Setting the volume per atom of SnPbTe2 (Pmma) through control of biaxial strain in the (001) plane

Calculations with PBEsol in Quantum ESPRESSO serve to establish the biaxial strain in the (001) plane at which SnPbTe2 (Pmma) attains a volume per atom of 32.728 Å³, within 0.020 Å³. The available runs are restricted to the settings -1, -0.5, 0, +0.5 and +1 %.

A first calculation at 0 % gives 32.627 Å³. It is known that stretching a crystal usually gives it more volume. With the present value too low, the appropriate next setting is +1 %, and it gives 32.850 Å³. A linear estimate from the last two runs places the target near +0.45 %. The closest setting available, +0.5 %, yields 32.732 Å³. With this result the target of 32.728 Å³ is met within the tolerance, and the search ends.